Calculations with MACE-MPA-0 in MACE are used to answer one question: at which biaxial strain in the (001) plane does CaFeF4 (I4/mcm) reach a volume per atom of 13.55 Å³, within 0.04 Å³? The available settings are limited to -2.4, -1.2, 0 and +1.2 %. Other settings cannot be computed.

The first run, at 0 %, gives 13.30 Å³. Here the result is too low. Since stretching a crystal usually gives it more volume, we can tell where to look rather than guess. The next run uses +1.2 %, and it yields 13.54 Å³. This is within the tolerance of the target, so the search ends after two runs.